Calculations with PBE in VASP determine the mean nearest-neighbour distance of 9 crystals of space group P2_1/m, one at a time, until one comes to 1.8173 Å, within 0.0400 Å. For each candidate, the mean atomic mass is known in advance:

<table>
<tr><th>candidate</th><th>mean atomic mass (u)</th></tr>
<tr><td>TiTaSi2</td><td>71.2</td></tr>
<tr><td>SiGeSnN4</td><td>39.4</td></tr>
<tr><td>Sn3Se2</td><td>102.8</td></tr>
<tr><td>NbW</td><td>138.4</td></tr>
<tr><td>Sn3S2</td><td>84.0</td></tr>
<tr><td>Sn3Te2</td><td>122.3</td></tr>
<tr><td>Li4H3ClO3</td><td>10.4</td></tr>
<tr><td>Zr2NiP</td><td>68.0</td></tr>
<tr><td>TiCo2MoSi2</td><td>53.0</td></tr>
</table>

Earlier data on crystals of space group P2_1/m show that the mean nearest-neighbour distance is mostly larger where the mean atomic mass is higher. This holds for crystals of space group P2_1/m and directs the search. The search starts with TiCo2MoSi2, which gives 2.3702 Å. Since the value is above the target, Li4H3ClO3 is chosen for its lower mean atomic mass of 10.4 u. Its result is 1.4599 Å. Linear estimation places the target at a mean atomic mass near 27.1 u. Among the candidates left, SiGeSnN4 lies nearest, at 39.4 u, and its result is 1.8189 Å. The crystal matches the target of 1.8173 Å. The search ends after three runs.